This search looks for a Young's modulus of 188 GPa, within 10 GPa, among 9 crystals of space group Cm that contain carbon, calculating one candidate at a time with PET-OMat-S in UPET.

From earlier calculations, the candidates have the following formation energies:

| candidate | formation energy (eV/atom) |
|---|---|
| Nb3CrC2N2 | -0.50 |
| Nb3VC2N2 | -0.65 |
| Si5Ge5SnC | 0.12 |
| TiSiC2 | -0.11 |
| TaNb5CN2 | -0.76 |
| Ta5VC2N4 | -0.88 |
| Ta5NbC2N4 | -0.90 |
| Si6GeSnC4 | 0.25 |
| HfNb5C5 | -0.67 |

Earlier results for crystals of space group Cm that contain carbon show that a higher formation energy mostly goes with a lower Young's modulus. This guides the choice. The first run, on TaNb5CN2, yields 262 GPa. This is too high, so the next candidate has a higher formation energy: Nb3CrC2N2, at -0.50 eV/atom. It gives 406 GPa. The value of Nb3CrC2N2 went the wrong way, so the formation energy does not settle the result on its own. The search continues. A higher formation energy should lower the result, so Si5Ge5SnC (0.12 eV/atom) follows and gives 127 GPa. By a linear estimate from the last two results, the target lies near a formation energy of -0.02 eV/atom. The closest candidate left is TiSiC2 (-0.11 eV/atom), which yields 182 GPa. The search ends here. This crystal meets the target of 188 GPa.